For 8 crystals of space group P3m1, a maximum zone-centre phonon frequency without LO shift of 885.2 cm⁻¹ is sought, within 20.0 cm⁻¹. One candidate at a time is calculated, using PBE in GPAW.

Values of bulk modulus from earlier calculations are available for all candidates. They are shown here.

```json
[
  {"candidate": "Si3PbC4", "bulk modulus (GPa)": 169.4},
  {"candidate": "AlInBAs3", "bulk modulus (GPa)": 67.1},
  {"candidate": "Cd2AsCl", "bulk modulus (GPa)": 25.0},
  {"candidate": "MgGeN2", "bulk modulus (GPa)": 129.6},
  {"candidate": "SrAlCdSi2", "bulk modulus (GPa)": 51.0},
  {"candidate": "Al3BiSbP", "bulk modulus (GPa)": 52.2},
  {"candidate": "GaAlSb2", "bulk modulus (GPa)": 47.7},
  {"candidate": "InAlN2", "bulk modulus (GPa)": 152.5}
]
```

Among crystals of space group P3m1, a higher bulk modulus has mostly been found together with a higher maximum zone-centre phonon frequency without LO shift. The choice of candidates is guided by this.

For SrAlCdSi2, taken first, a maximum zone-centre phonon frequency without LO shift of 311.0 cm⁻¹ is found.

Too low a value is found. Next comes Si3PbC4, whose bulk modulus is higher, at 169.4 GPa. The result is 887.6 cm⁻¹.

This is the crystal that was looked for, and the search ends.